The question is at which share of As replaced by P the lattice parameter c of AlGaIn2As4 (Pmm2) reaches 5.714 Å, within 0.010 Å. I approached it with PBE+D3 calculations in CP2K. Calculations can only be run at the following settings: 0, 25, 50, 75 and 100 %.

At 50 %, the calculation gives 5.835 Å. Because the result is too high and the trend is not yet known, I ran a second calculation at 75 %. The result was 5.777 Å. Since the previous step helped but did not suffice, 100 % was tried next and gave 5.720 Å. That is close enough to the target of 5.714 Å, and the search concludes after three runs.

All of the runs discussed so far are collected in the following table, in the sequence in which they were performed.

| share replaced (%) | c (Å) |
|---|---|
| 50 | 5.835 |
| 75 | 5.777 |
| 100 | 5.720 |